The question here concerns BaSnS2 (P2_1/c): what share of Sn replaced by Pb brings its volume per atom to 30.8 Å³, give or take 0.1 Å³? Calculations with r2SCAN, carried out in VASP 6.6.1, provide the answer. Runs can be made at 0, 25, 50, 75 and 100 %, but not at values in between or beyond these.

Starting at 0 %, we obtain 29.6 Å³. The first run already used a setting at one end of the available range, and its value came out too low. Only settings on one side of it are therefore left to try, so the search moves on to 25 %, which gives 29.9 Å³. Moving further in the same direction, to 75 %, follows from the last step having come up short. The result there is 30.8 Å³. Since this is within the tolerance, no further runs are needed, and the search ends after three runs.